## Selecting from crystals that contain aluminium by elastic constant C33

There are 14 crystals that contain aluminium to choose from. We want an elastic constant C33 of 382.08 GPa, with a tolerance of 10.00 GPa. The unnamed code computes one candidate at a time with PBEsol.

The formation energy of every candidate is known from earlier calculations. It is shown below.

```
candidate,structure,formation energy (eV/atom)
YAl4N5,I4/mmm,-1.19
Ta2AlCu,P4/mmm,-0.06
TiAl2Rh,P-6m2,-0.52
Al2GaB3N6,P3m1,-0.87
AlGa5N6,P3m1,-0.73
Al4GeSb2Se,I-42m,-0.19
TiAl2Mo3C2,P3m1,-0.40
Mn6AlAuC2,P4/mmm,-0.13
GaAlAs2,P4/mmm,-0.14
TiTaAl2,I4/mmm,-0.33
Al2CuAgTe4,I-42m,-0.28
AlGaInP3,P6_3mc,-0.36
Al2CoCu,P4/mmm,-0.43
ZrAlWC,P6_3mc,-0.43
```

We limit the rule to crystals that contain aluminium. For these, earlier results show that a higher formation energy mostly means a lower elastic constant C33. The next candidate is chosen accordingly. First candidate: Ta2AlCu, with an elastic constant C33 of 246.94 GPa. The value is too low. We choose TiTaAl2, whose formation energy is lower, at −0.33 eV/atom. It returns 210.86 GPa. TiTaAl2 did not behave as expected. Its value moved away from the target. The formation energy alone does not decide the result. We continue. Falling short of the target, I turned to a crystal with a lower formation energy, AlGa5N6 at −0.73 eV/atom. It gives 381.30 GPa. This crystal fits. The search is complete after three runs.